### Selecting among crystals that contain magnesium by band gap

Target: a band gap of 3.22 eV, within 0.10 eV, among 14 crystals that contain magnesium. Each candidate is calculated with LDA in ABINIT, one after the other. The crystal structures were relaxed beforehand with a different method, r2SCAN.

The table below gives the known mean atomic mass for every candidate.

```
candidate  structure  mean atomic mass (u)
MgCo6P4        P-6m2                 45.62
MgGeO2          R-3m                 32.23
Mg4TiSiO8      F-43m                 21.51
Mg2SnPBr3     P4/mmm                 62.57
Mg2TeSe         R-3m                 63.80
Mg3ZnSe4       P-43m                 56.77
MgZnCd2O4         Pm                 47.31
Mg3Cu3Bi4      P-43m                109.95
MgZnO2         P-4m2                 30.42
Mg4SiSnO8      F-43m                 26.57
MgZn3S4        P-43m                 43.59
Mg5Se4S         Immm                 46.95
Mg2AgSb      Heusler                 69.56
Mg2TiGeO6         R3                 26.51
```

In crystals that contain magnesium, the band gap is mostly smaller when the mean atomic mass is higher, as earlier results show. The search uses this trend to pick candidates.

The search starts with Mg2AgSb, which gives 0.00 eV. To raise the result, the search moves to a lower mean atomic mass, choosing Mg4TiSiO8 (21.51 u). Its result is 4.62 eV. The linear estimate from the last two results is a mean atomic mass of about 36.07 u. The closest remaining candidate is MgGeO2, with 32.23 u. It gives 0.93 eV. A straight line through the last two results puts the target at a mean atomic mass of about 25.58 u. Of the remaining candidates, Mg2TiGeO6 comes nearest, at 26.51 u, and gives 3.21 eV. With this value inside the tolerance, the crystal is the one sought, and the workflow finishes after four runs.